The target was a change in volume per atom of 1.150 %, within 0.060 %, and the candidates were 12 hafnium-doped crystals that contain carbon. I calculated them one at a time with PBEsol in GPAW 26.7.0.

For each candidate, the distance to the site's neighbours from earlier calculations is shown in the table.

| candidate | crystal structure | defect | mean distance to neighbours (Å) |
|---|---|---|---|
| TiNbAlC | P-3m1 | Hf-doped, cell of 32 atoms | 2.2181 |
| Ti3NbAl2C2 | P3m1 | Hf-doped, cell of 32 atoms | 2.2336 |
| TiSi3C4 | P-4m2 | Hf-doped, cell of 32 atoms | 2.1154 |
| ZrSiC2 | P6_3mc | Hf-doped, +1% biaxial strain in the (0001) plane, cell of 32 atoms | 2.1345 |
| Ti2PbC | P6_3/mmc | Hf-doped, cell of 32 atoms | 2.2222 |
| Zr2SeC | R-3m | Hf-doped, cell of 28 atoms | 2.2877 |
| TiC | rock salt | Hf-doped, cell of 32 atoms | 2.2108 |
| Zr3NbC4 | R-3m | Hf-doped, cell of 32 atoms | 2.3083 |
| TaNbVC3 | P3m1 | Hf-doped, cell of 24 atoms | 2.2437 |
| Ti2CS | P6_3/mmc | Hf-doped, cell of 32 atoms | 2.2210 |
| ZrTa4C5 | R-3m | Hf-doped, cell of 40 atoms | 2.2884 |
| ZrTaC2 | R-3m | Hf-doped, cell of 28 atoms | 2.2774 |

I relied on a trend seen in earlier results for hafnium-doped crystals that contain carbon: a larger distance to the site's neighbours mostly came with a smaller change in volume per atom.

My first pick was Hf-doped TiSi3C4, with a result of 1.430 %. Too high, so I moved to a larger distance to the site's neighbours and tried Hf-doped TiC, whose distance to the site's neighbours is 2.2108 Å. The result was 1.653 %. The step to Hf-doped TiC led away from the target, against expectation, so the distance to the site's neighbours did not tell the whole story. The search continued. Since the value was too high, I went for Hf-doped TaNbVC3, with a larger distance to the site's neighbours of 2.2437 Å. It came out at 1.011 %. A linear estimate from the previous two results put the target at a distance to the site's neighbours near 2.2366 Å. Next was Hf-doped Ti3NbAl2C2, whose distance to the site's neighbours of 2.2336 Å was the closest left, and it came out at 1.005 %. The step to Hf-doped Ti3NbAl2C2 led away from the target, against expectation, so the distance to the site's neighbours did not tell the whole story. The search continued. Since the value was too low, I went for Hf-doped Ti2CS, with a smaller distance to the site's neighbours of 2.2210 Å. It came out at 1.438 %. A straight line through the last two results put the target at a distance to the site's neighbours of about 2.2294 Å. Of the crystals left, Hf-doped Ti2PbC came nearest (2.2222 Å), and it gave 1.115 %. That was within the tolerance of the target, so this crystal was the one I was looking for.